Setting the volume per atom of In5Sb2As2P (R3m) by adjustment of biaxial strain in the (0001) plane

The objective is a volume per atom of 30.98 Å³ for In5Sb2As2P (R3m), to within 0.10 Å³, by adjusting the biaxial strain in the (0001) plane. Each run is a PBE calculation in VASP 6.6.1. Calculations are available only at the following settings: -3, -1.5, 0, +1.5 and +3 %.

An initial run is made at 0 % and gives 31.66 Å³. The value so far is too high. Since stretching a crystal usually gives it more volume, the next run uses -1.5 %, which gives 30.98 Å³. This satisfies the tolerance, and the search is concluded.